**Looking through crystals of three elements for a given band gap**

Goal: a band gap of 4.634 eV, within 0.200 eV, among 12 crystals of three elements. The band gap comes from HSE06 calculations in VASP, one candidate at a time. All structures had first been relaxed using r2SCAN.

The candidates and their known mean atomic masses are:

| candidate | structure | mean atomic mass (u) |
|---|---|---|
| MgHgTe2 | P-4m2 | 120.02 |
| V2Pb3O8 | C2 | 65.50 |
| WSiC2 | Pmc2_1 | 58.99 |
| ZnMoN2 | P-6m2 | 47.34 |
| ZnCdTe2 | R3m | 108.25 |
| InFeO3 | R3c | 43.73 |
| NbRhSn | half-Heusler | 104.84 |
| Sr2CaO3 | P-3m1 | 43.89 |
| Cr2CdS4 | spinel | 49.23 |
| AlGaO3 | R3c | 28.94 |
| Ga2InAs3 | Imm2 | 79.84 |
| Cu2SnS3 | Cm | 57.00 |

For crystals of three elements, those whose mean atomic mass is higher have mostly had a band gap that is smaller, according to earlier results. That guides which candidate comes next.

The calculation for Cu2SnS3, the first candidate, gives 0.000 eV. The value falls short, so I move to AlGaO3, where the mean atomic mass is lower (28.94 u). It gives 5.834 eV. A linear estimate from the last two results gives a mean atomic mass of about 34.71 u. The closest remaining candidate is InFeO3 (43.73 u). Its result is 3.046 eV. Summary after three runs: the search found no crystal. With 4.634 eV as the target, the search rule and the results in hand place the wanted mean atomic mass between 28.94 u and 43.73 u, and no remaining candidate has a value there. The closest result was 5.834 eV, for AlGaO3.